**In search of the right pressure: the lattice parameter a of MgCu4Sn (F-43m)**

At which pressure does the lattice parameter a of MgCu4Sn (F-43m) reach 6.94 Å, within 0.01 Å? Calculations with PBE in GPAW 26.7.0 are used to answer this question. Within this study, a crystal can be computed at 0, 4, 8 and 16 GPa only.

The search begins at 0 GPa, where the result is 7.10 Å. It is well established that pressure usually shortens the lattice parameters. As the current result was too high, the setting 4 GPa was the sensible next choice, and it returned 7.01 Å. A linear estimate from the two most recent results points to roughly 7.1 GPa. The closest setting that can be used is 8 GPa, and it yields 6.94 Å. The value is acceptably close to 6.94 Å, and no further runs are required.